This search determines the share of Se replaced by Te that gives SnSe2 (CdI2 type) a density of 5.8 g/cm³ within 0.1 g/cm³. Each run is an rVV10 calculation in VASP 6.6.1. The available settings are limited to 0, 16.7, 50, 83.3 and 100 %.

At 0 %, the first calculation gives 5.6 g/cm³. Starting from an extreme setting gave a value that is too low. That leaves settings on one side only, and the next run, with 50 %, gives 6.1 g/cm³.

Fitting a straight line to the last two results puts the target near 20 %. The run is made at 16.7 %, the nearest available setting, giving 5.8 g/cm³. This run is within the tolerance. No further settings are tried.